# Ti2Ag (I4/mmm): setting the mean nearest-neighbour distance by pressure

Goal of this search: a mean nearest-neighbour distance of 2.8068 Å for Ti2Ag (I4/mmm), with a tolerance of 0.0020 Å. The setting varied is pressure. Calculations use PET-OMat-S in UPET. For this search, the available settings are 0, 1.5, 3 and 4.5 GPa. Values in between cannot be calculated.

At 1.5 GPa, the first run gives 2.8309 Å. Here the result is too high. It is known that pressure usually brings the atoms closer together. Following this, we try 3 GPa. It yields 2.8184 Å. Next comes a linear estimate. The last two runs point to about 4.4 GPa. At 4.5 GPa, the closest setting, the result is 2.8073 Å. It meets the tolerance. In total the search took three runs.

Here are the runs, in the order in which they were carried out.

```
pressure (GPa)	mean nearest-neighbour distance (Å)
1.5	2.8309
3	2.8184
4.5	2.8073
```